Tuning the strain normal to the plane of Ca3Pb (Cu3Au type) by biaxial strain in the (110) plane

Which biaxial strain in the (110) plane gives Ca3Pb (Cu3Au type) a strain normal to the plane of -0.352 %, within 0.070 %? Runs with PBEsol in GPAW settle it. Runs are possible only at the following settings: -2, -1, +1 and +2 %.

Starting at -2 % gives 0.767 %. The value so far is too high. Since a crystal that is stretched in a plane usually gets thinner across it, the next setting is +1 %. It gives -0.322 %. That result is close enough to -0.352 %. The search stops after two runs.